## Tuning the surface energy of CoPd (R-3m) through the thickness of a film with (11-20) faces

For CoPd (R-3m), the thickness of a film with (11-20) faces is varied until the surface energy reaches 1.659 J/m² within 0.002 J/m², with each run calculated by MACE-MPA-0 in MACE 0.3.16. At settings other than 4, 5.4, 6.7 and 8 Å, no runs could be done.

The search begins at 4 Å, and the result there is 1.762 J/m². With the first run at the limit of the range and its value too high, only the settings on the far side were left to try. 5.4 Å came next and gave 1.671 J/m². The last step went the right way but not far enough, so the next run is at 6.7 Å, further on. It gives 1.659 J/m². The difference from the target is within the tolerance, and the search was complete after three runs.